Out of 10 sheets that contain gallium, we wanted the one whose minimum direct gap is 3.3 eV, give or take 0.1 eV. Each candidate was calculated in turn with PBE+D3(BJ), using GPAW.

The table below lists the mean nearest-neighbour distance for each candidate, as known from earlier calculations.

| candidate | form | mean nearest-neighbour distance (Å) |
|---|---|---|
| Ta2GaBiSe8 | single layer | 2.545 |
| Ga3Se2S | single layer | 2.428 |
| GaTe | parallel, Te over Te | 2.564 |
| Ga2In2TeSe3 | 2 layers | 2.547 |
| AlGaTe2 | single layer | 2.584 |
| LiGaCl4 | single layer | 2.390 |
| AlGaIn2Te2Se2 | single layer | 2.583 |
| GaInSeS | turned 180°, Se over In | 2.508 |
| GaIn3S4 | 2 layers | 2.460 |
| GaN | single layer | 1.885 |

Among sheets that contain gallium, a larger mean nearest-neighbour distance has mostly gone with a smaller minimum direct gap in earlier results. I used that to guide the choice. The first candidate is Ga3Se2S, and its minimum direct gap comes out at 2.3 eV. The result is below the target. I therefore moved to a crystal with a smaller mean nearest-neighbour distance, namely LiGaCl4 (2.390 Å), which gives 3.3 eV. This crystal is the answer, since its result is within the tolerance of the target.